At which strain along [010] under uniaxial stress does CaSi (Cmcm) have a Fermi velocity of 3.651 ×10⁵ m/s, within 0.010 ×10⁵ m/s? The calculations below, done with PBEsol in SIESTA 5.4.2, answer this. We can only run the calculations at -3, -2, -1 and 0 %.

Run one, at 0 %: 3.828 ×10⁵ m/s.

With the first run at the limit of the range giving a value that was too high, every remaining setting lies on one side of it. Next in line was -2 %, which gave 3.645 ×10⁵ m/s. The result is within the tolerance. The search is finished after two runs.